# Data for crystals that contain gallium: locating a given effective electron mass

The aim is to find which of 12 crystals that contain gallium has an effective electron mass of 0.275 mₑ, to within 0.020 mₑ. The effective electron mass is calculated with rev-vdW-DF2 in VASP, one candidate at a time.

The following table lists the minimum direct gap of the candidates, drawn from calculations carried out earlier.

| candidate | minimum direct gap (eV) |
|---|---|
| GaB3N4 (Imm2) | 2.15 |
| Ga3InSe4 (Cm) | 0.43 |
| GaS (R-3m) | 1.38 |
| GaBN2 (Aem2) | 3.17 |
| GaB7N8 (Imm2) | 1.79 |
| Al3GaB2N6 (Cm) | 1.99 |
| GaBN2 (P-62m) | 2.39 |
| AlGaBN3 (Cmcm) | 2.35 |
| GaBN2 (Pmma) | 2.24 |
| Ga2InBN4 (P3m1) | 0.94 |
| GaAlN2 (P3m1) | 2.24 |
| AlGa4InN6 (P3m1) | 0.86 |

Previous work on crystals that contain gallium shows that a larger minimum direct gap usually goes with a larger effective electron mass. Within crystals that contain gallium, this serves as a guide when choosing which candidate to calculate. Beginning with AlGa4InN6, the result is 0.159 mₑ. Since the result falls short of the target, GaS is chosen next for its larger minimum direct gap of 1.38 eV. Its value is 0.183 mₑ. The result is below the target, which points to a crystal with a larger minimum direct gap. GaB7N8, whose minimum direct gap is 1.79 eV, gives 0.586 mₑ. The search ends here without a result. By the rule applied and the data gathered, the minimum direct gap of the wanted crystal ought to lie between 1.38 eV and 1.79 eV. No remaining candidate has a value in this window. The closest approach was 0.183 mₑ, for GaS.